At what pressure does the density of BaS (rock salt) reach 4.42 g/cm³, within 0.02 g/cm³? This is determined by calculations with rSCAN in GPAW. The runs are restricted to the settings 0, 2, 4 and 6 GPa. Intermediate values cannot be computed.

The first run, at 0 GPa, gives 4.23 g/cm³. As pressure raises the density, and the present result is too low, the setting 2 GPa lies on the appropriate side. Its run gives 4.41 g/cm³. The target is 4.42 g/cm³, and this result falls within the tolerance. The search ends after two runs.